At which biaxial strain in the (110) plane does the density of Sr2TiNbO6 (P4/mmm) reach 5.19 g/cm³, within 0.01 g/cm³? We answer this with MACE-MPA-0 calculations in MACE. We can only run the calculation at the following settings: -1.2, 0, +1.2 and +2.4 %.

The starting run at 0 % comes out at 5.28 g/cm³.

At this point the value is too high. Recall that stretching a crystal usually lowers its density. Following this, we move to +1.2 %, which gives 5.19 g/cm³.

Since this lies within the tolerance, we stop here.